Which of these 10 crystals that contain aluminium has a formation energy of -0.960 eV/atom, within 0.040 eV/atom? The formation energy is calculated with PET-OMat-S+D3(BJ) in UPET, one candidate at a time.

Earlier calculations already give the mean nearest-neighbour distance for every candidate, as listed here.

```
candidate,structure,mean nearest-neighbour distance (Å)
Al3In3SbP5,Cm,2.423
GaAlN2,P3m1,1.910
Al2InAs2P,I-4m2,2.452
Al4Sb3P,P-43m,2.509
AlGaSbAs,Pm,2.511
AlGa4InSb6,R3,2.670
Al2GaAsP2,I-4m2,2.379
Al4SeC2S,I-4,2.074
AlGa3InAsP4,Cm,2.385
AlN,zinc blende,1.893
```

For crystals that contain aluminium, earlier results point to a simple pattern: the mean nearest-neighbour distance and the formation energy tend to rise together. A larger mean nearest-neighbour distance mostly means a higher formation energy, and the choice follows from that.

First up is AlN, with a result of -1.535 eV/atom. Since the result is below the target, a crystal with a larger mean nearest-neighbour distance comes next. AlGa3InAsP4, at 2.385 Å, gives -0.363 eV/atom. The last two results, joined by a straight line, suggest a mean nearest-neighbour distance of about 2.134 Å. Next is therefore Al4SeC2S, at 2.074 Å, the nearest remaining candidate, giving -0.531 eV/atom. Since the result is above the target, a crystal with a smaller mean nearest-neighbour distance comes next. GaAlN2, at 1.910 Å, gives -1.080 eV/atom. After four runs, the search ends without a match. The results so far and the rule that guided the search point to a mean nearest-neighbour distance between 1.910 Å and 2.074 Å, but none of the untried candidates falls in that range. The closest result was that of GaAlN2, at -1.080 eV/atom.